Selecting crystals of space group Imm2 by formation energy

For 10 crystals of space group Imm2, the question is which one has a formation energy of -0.2446 eV/atom within 0.0600 eV/atom. Runs use PBEsol with VASP, one crystal at a time.

Known mean nearest-neighbour distance of the candidates, from earlier calculations:

```
candidate      mean nearest-neighbour distance (Å)
SrRu2SnO6                                    2.053
HfTi7N4                                      2.060
NbMo                                         2.730
Ga3SbP2                                      2.397
SiGeSnPbO8                                   1.871
CdHg4Se5                                     2.652
Al5SbAs2P2                                   2.446
Ni3Au                                        2.482
InSb2AsTe4Se2                                2.918
In3AsPN                                      2.398
```

The candidates are crystals of space group Imm2. Earlier results for crystals of space group Imm2 indicate that a larger mean nearest-neighbour distance mostly comes with a higher formation energy, and this guides which candidate is tried.

Starting with SiGeSnPbO8, the calculated formation energy is -1.6988 eV/atom.

The result falls short of the target. Next is Ni3Au, whose mean nearest-neighbour distance is larger at 2.482 Å, and it gives 0.1486 eV/atom.

By linear estimate from the last two results, the target lies near a mean nearest-neighbour distance of 2.352 Å. The closest remaining candidate, Ga3SbP2 at 2.397 Å, gives -0.2692 eV/atom.

Ga3SbP2 comes out at -0.2692 eV/atom, within tolerance, and the search ends after three runs.